**Determination of the biaxial strain in the (110) plane that yields a prescribed mean nearest-neighbour distance in LiCl (rock salt)**

For LiCl (rock salt), the biaxial strain in the (110) plane giving a mean nearest-neighbour distance of 2.5715 Å within 0.0008 Å is searched for, using rSCAN as implemented in GPAW. The settings considered here are restricted to 0, +0.8, +1.6 and +2.4 %.

Starting at 0 %, the calculation gives 2.5556 Å. It is known that stretching a crystal usually moves its atoms apart. With the current value too low, the calculation was therefore repeated at +1.6 %, which yielded 2.5660 Å. From a straight line through the two most recent results, the target is expected at about +2.45 %. The run is made at +2.4 %, the nearest available setting, and gives 2.5718 Å. The result is therefore sufficiently close to the target of 2.5715 Å, and no further runs were needed.